# Selecting from crystals of space group P6_3 by band gap

Our target is a band gap of 1.9 eV, with a tolerance of 0.1 eV. The candidates are 13 crystals of space group P6_3. We compute their band gaps one by one with PBE in Quantum ESPRESSO. The mean atomic mass of each candidate is already known. It is listed below.

\begin{tabular}{lr}
\hline
candidate & mean atomic mass (u) \\
\hline
AgIO3 & 57 \\
RbGaSiO4 & 35 \\
InI3O9 & 49 \\
LiAgSO4 & 30 \\
AlI3O9 & 42 \\
GaI3O9 & 46 \\
LiIO3 & 36 \\
RbAlSiO4 & 29 \\
CsAlSiO4 & 36 \\
SiGeO4 & 27 \\
AlTlSiO4 & 46 \\
RbScSiO4 & 32 \\
La3AgSiS7 & 65 \\
\hline
\end{tabular}

For crystals of space group P6_3, earlier results link the mean atomic mass to the band gap. A higher mean atomic mass mostly comes with a smaller band gap. The search follows this trend.

First we take CsAlSiO4. Its band gap is 4.7 eV.

This is too high. So we choose a crystal with a higher mean atomic mass: AgIO3, with 57 u. It gives 2.3 eV.

That value is too high. A higher mean atomic mass should help, so we try La3AgSiS7 (65 u). The result is 2.0 eV.

That is close enough to 1.9 eV. This crystal is our answer.